Calculations with PET-OMAD-S in UPET were used to locate the pressure at which the elastic constant C44 of Cu (fcc) came to 87.1 GPa, within 0.6 GPa. Only the settings 0, 1.5, 3, 4.5 and 6 GPa were available for the calculations.

We started at 0 GPa and obtained 83.8 GPa.

Since the opening run at an outermost setting fell short of the target, the search continued on the one remaining side, with 1.5 GPa, which yielded 86.9 GPa. This value fell within the tolerance, so the search was concluded after two runs.